At which share of Mg replaced by Zn does the density of MgCN2 (R-3m) reach 2.78 g/cm³, within 0.08 g/cm³? Calculations with PET-OMat-S in UPET answer this. Only the values 0, 25, 50, 75 and 100 % can be sampled in the calculations.

The starting point is 50 %. It gives 3.17 g/cm³.

This is too high. One run does not show which way to go, so a second run is made at 100 %. It gives 3.97 g/cm³.

From a straight line through the last two points, the target lies at about 26 %. The run at 25 % gives 2.78 g/cm³.

At 25 %, the value is 2.78 g/cm³. This meets the target of 2.78 g/cm³. The search took three runs.

The following table gives all runs above, in the sequence in which they were made.

| share replaced (%) | density (g/cm³) |
|---|---|
| 50 | 3.17 |
| 100 | 3.97 |
| 25 | 2.78 |